I looked for the strain along [010] under uniaxial stress that brings the mean nearest-neighbour distance of TiTaNbN3 (Imm2) to 2.126 Å, within 0.001 Å, using PET-MAD-S 1.6 in UPET 0.3.1. We can only run at -0.5, 0, +0.5 and +1 %, which means the closest match among those is the best we can report.

The first setting tried is 0 %, which gives 2.132 Å. The current value is too high, and stretching a crystal usually moves its atoms apart. That makes −0.5 % the sensible next step. It gave 2.126 Å. That's within the tolerance, so the search is done.